To identify which of 10 crystals that contain lithium reaches a c-axis lattice thermal conductivity at 300 K of 2.9 W/(m K), within 0.3 W/(m K), the candidates are calculated in turn with PET-OMAD-S in UPET.

The table below lists the Debye temperature of the candidates as known from earlier calculations.

| candidate | structure | elastic Debye temperature (K) |
|---|---|---|
| LiCoO2 | R-3m | 692 |
| KLiCdTe2 | I-4m2 | 139 |
| KLiZnTe2 | I-4m2 | 172 |
| CsLiS | P4/nmm | 229 |
| NaLiTe | P4/nmm | 230 |
| LiBeP | P4/nmm | 665 |
| KLiTe | P4/nmm | 206 |
| LiAlO2 | R-3m | 877 |
| CsLiTe | P4/nmm | 138 |
| BaLiAs | P-6m2 | 234 |

The choice is guided by earlier results for crystals that contain lithium, in which those with a higher Debye temperature mostly have a higher c-axis lattice thermal conductivity at 300 K. The search starts with KLiZnTe2, giving 0.6 W/(m K). This is too low, so a crystal with a higher Debye temperature is taken next: BaLiAs, with 234 K. It gives 2.8 W/(m K). This crystal is therefore the one sought, and the search is ended.